# Computational search for a given formation energy in crystals that contain gallium

The search concerns which of 10 crystals that contain gallium has a formation energy of -0.472 eV/atom to within 0.010 eV/atom. Candidates are evaluated one by one using PBEsol in the unnamed code.

The volume per atom of each candidate, as known from earlier calculations, is listed in the following table.

| candidate | structure | volume per atom (Å³) |
|---|---|---|
| Sc2GaCu | P4/mmm | 17.4 |
| Ga4Bi3Sb | I4mm | 25.3 |
| AlGa3GeSb2Te | Cm | 27.6 |
| AlGaSbAs | Cm | 25.7 |
| Al4GaIn7N12 | P3m1 | 13.4 |
| AlGa3As2P2 | Cm | 21.4 |
| AlGaInBP4 | Pm | 18.9 |
| Al2GaInBAs5 | R3m | 22.0 |
| Al2GaInSb4 | P-4m2 | 30.3 |
| Ga3AsN2 | Cmc2_1 | 14.3 |

Earlier results for crystals that contain gallium show that a larger volume per atom mostly goes with a higher formation energy, and this trend is used to guide the choice of candidates.

AlGaSbAs is calculated first and gives -0.226 eV/atom.

The value exceeds the target, so a candidate with a smaller volume per atom is chosen. For Sc2GaCu (17.4 Å³), -0.466 eV/atom is obtained.

With this value, the target of -0.472 eV/atom is reached, and this crystal was taken as the answer after two runs.